Selection of a crystal with a target ionisation energy from films with (100) faces

The question is which of 14 films with (100) faces has an ionisation energy of 8.5 eV, within 0.2 eV. Candidates were calculated one after another with PBEsol using Quantum ESPRESSO 7.5.

The band gap of each candidate, as known from earlier calculations, is listed in the following table.

```
candidate         crystal structure    film  band gap (eV)
HfTiO4(100)                      C2   9.7 Å          3.098
ZrTiSi2Ge2(100)                  C2   4.4 Å          0.000
SiO2(100)                    Pna2_1   5.1 Å          5.652
AlB2PN2(100)                   Imm2   5.3 Å          0.261
HfCdAs2O8(100)                I-4m2   3.4 Å          2.029
Ta2O5(100)                     Pmmn   7.7 Å          2.615
NbGaO4(100)                   I-4m2   3.8 Å          3.961
NaMgF3(100)                    Pnma   8.2 Å          5.866
BaZrS3(100)                    Pnma  10.6 Å          0.941
Al2Ga2P3Cl3(100)                 C2  20.5 Å          1.153
YSc2InN4(100)                 I-4m2  11.6 Å          0.992
HfO2(100)                  P4_2/nmc  12.4 Å          3.650
MgHg4Te5(100)                 I-4m2   9.2 Å          0.766
ZnPbPF(100)                  P4/nmm   7.9 Å          1.177
```

In the search, use was made of the tendency, seen in earlier results for films with (100) faces, of a larger band gap to go mostly with a higher ionisation energy.

First, ZrTiSi2Ge2(100) was calculated, yielding an ionisation energy of 4.3 eV. This result is too low, so a candidate with a larger band gap was taken next: SiO2(100), with a band gap of 5.652 eV. It gave 8.4 eV. With this, the sought crystal was found after two runs in total.